The question here is at which biaxial strain in the (110) plane the maximum zone-centre phonon frequency without LO shift of InCuSe2 (I-42d) reaches 210.8 cm⁻¹, within 0.5 cm⁻¹. I answered it with PBEsol calculations in the unnamed plane-wave code. Keep in mind that we can run it at 0, +0.8, +1.6 and +2.4 %, and at no other setting.

Starting at +2.4 %, the result was 201.9 cm⁻¹.

The first run was at one end of the available settings, and its result came out too low. That leaves only the settings on one side, so the next run used +1.6 %, which gives 204.9 cm⁻¹.

A linear estimate from the last two runs gives about +0.03 %. The next run was therefore at 0 %, the nearest available setting, with a result of 210.9 cm⁻¹.

This result is close enough to 210.8 cm⁻¹, so no further runs are needed. The search took three runs in total.